We want the thickness of a film with (110) faces at which AgGaS2 (I-42d) has an electron affinity of 3.80 eV, to within 0.03 eV, and we find it with PBEsol calculations in Quantum ESPRESSO 7.5. The possible settings are 4, 6, 8 and 10 Å. Runs at other values are not an option.

To begin with, a run at 6 Å gives 4.21 eV. That is too high, and a single run does not show which way to go, so the next run is at 10 Å. It gives 4.30 eV. That step went the wrong way, so the next run is on the other side, at 4 Å. It gives 3.80 eV. That is close enough, and the search ends.